This search runs through 11 crystals of space group I-4m2 one by one. It stops at a Debye temperature of 427.73 K, within 10.00 K. All calculations use LDA in GPAW. Earlier calculations give the volume per atom of each candidate:

```
candidate	volume per atom (Å³)
Be2CdS3	16.744
BeCd2Se3	23.115
CdHg2S3	24.378
MgHg2Te3	32.864
ZrGeO4	12.065
ScTaO4	12.664
LaLuV2O8	13.308
Al2BAs2P	18.447
In2BAsP2	20.248
GaB2SbAs2	17.488
AlIn2AsP2	23.762
```

The choice is guided by earlier results for crystals of space group I-4m2. There, a larger volume per atom usually means a lower Debye temperature.

BeCd2Se3 is calculated first. It gives 236.09 K. The value lies below the target. A candidate with a smaller volume per atom is needed. LaLuV2O8, at 13.308 Å³, gives 401.52 K. This undershoots. The search turns to ZrGeO4, whose volume per atom is smaller at 12.065 Å³. The result is 488.26 K. The value lies above the target. A candidate with a larger volume per atom is needed. ScTaO4, at 12.664 Å³, gives 432.07 K. This is the crystal sought. The search ends.